## Tuning the density of TaReW2S8 (P-6m2) by strain along [11-20] under uniaxial stress

Goal: a density of 7.798 g/cm³ for TaReW2S8 (P-6m2), within 0.009 g/cm³, by choice of strain along [11-20] under uniaxial stress. The runs are done with PBE+D3(BJ) in the unnamed plane-wave code. The choice of settings is limited to -2, -1, 0, +1 and +2 %.

We start at 0 % and obtain 7.747 g/cm³.

It is known that stretching a crystal usually lowers its density. The value so far is too low, so the next run uses -2 %, with a result of 7.840 g/cm³.

From the last two runs, a linear estimate gives roughly -1.1 %. The nearest setting is -1 %, with a result of 7.792 g/cm³.

This falls within the tolerance. The search is complete after three runs.

The following table summarizes every run in the order in which it was performed.

| strain (%) | density (g/cm³) |
|---|---|
| 0 | 7.747 |
| -2 | 7.840 |
| -1 | 7.792 |